# Target minimum direct gap in crystals of four elements

We search 9 crystals of four elements for a minimum direct gap of 3.878 eV, within 0.070 eV. One candidate is calculated at a time, with PBEsol+D3(BJ) in GPAW. The crystal structures were relaxed with r2SCAN before these calculations.

Known mean atomic mass of each candidate:

```
candidate	structure	mean atomic mass (u)
ZnIn2SnO6	R3	50.97
ZnCdSeS	Pmc2_1	72.21
Al3Ga3In2N8	Pm	39.49
Cd4Te2SeS	P-42m	101.98
Ag6SbPTe6	R3m	111.83
NaLaSn2O6	P4/mmm	49.53
NaMgBO3	C2/c	17.68
MgZn2CdS4	P3m1	49.46
Cu2B2SeS3	C2	40.48
```

Among crystals of four elements, a higher mean atomic mass mostly goes with a smaller minimum direct gap. Earlier results show this, and the search uses it.

1. Candidate 1 is MgZn2CdS4, with a result of 1.526 eV.
2. Too low. We pick a candidate with a lower mean atomic mass, NaMgBO3 (17.68 u). The result is 3.829 eV.

This crystal meets the target of 3.878 eV. The search ends here.